At which biaxial strain in the (100) plane does the static permittivity of SnSiO4 (Cmmm) reach 17.72, within 0.30? Calculations with PBE in VASP answer this. The choice is limited to -1.6, -0.8, 0, +0.8 and +1.6 %, since runs are possible only there.

Starting at 0 %, the value is 13.96. The value is too low. With one run the direction is unknown, so a second is made at +1.6 %, giving 17.52. The target is reached at +1.6 %, where the value is 17.52.